Finding the biaxial strain in the (010) plane that gives Lu2TaNbO8 (P2) a chosen mean nearest-neighbour distance

Our aim is a mean nearest-neighbour distance of 1.9909 Å for Lu2TaNbO8 (P2), within 0.0009 Å, by choosing the biaxial strain in the (010) plane. We find the right setting through MACE-MPA-0 calculations done with MACE. Keep in mind that runs are possible at -2.4, -1.2, 0, +1.2 and +2.4 % and at no other settings.

We begin at 0 %, which gives 1.9801 Å. We know that stretching a crystal usually moves its atoms apart. With the current value too low, this points to +1.2 % as the next setting, and the run there gives 1.9892 Å. The direction was right, but the target is not yet reached. Going on to +2.4 %, we obtain 1.9915 Å. This is within the tolerance, so the search ends here.